The aim is to find the shear strain between [001] and [110] that brings the minimum direct gap of GaP (zinc blende) to 2.970 eV, within a tolerance of 0.010 eV. The calculations are carried out with N12-SX in VASP 6.6.1. The structures used here are those obtained from a relaxation with r2SCAN. Calculations could be carried out only at the following settings: 0, +1.5, +3 and +4.5 %.

The initial run at 0 % returned 3.044 eV.

Because the first run was made at the extreme setting and its result was too high, the search can proceed in one direction only. The run at +1.5 % followed and gave 2.975 eV. The result agrees with the target of 2.970 eV within the tolerance, so no further runs are needed. The search took two runs.